# Strain along [110] under uniaxial stress and the transverse strain of Zn2GaAgSe4 (I-42m)

For Zn2GaAgSe4 (I-42m), the question was at which strain along [110] under uniaxial stress its transverse strain would equal -0.8 %, within 0.1 %. It was answered with r2SCAN+D4 calculations run in the unnamed plane-wave code. Runs were possible only at -2.4, -1.2, +1.2 and +2.4 %.

The first run, at +1.2 %, gave -0.4 %.

The value so far was too high. Since a crystal that is stretched in one direction usually shrinks across it, the next run used +2.4 %, which gave -0.8 %.

This met the target within the tolerance. In all, two runs were made.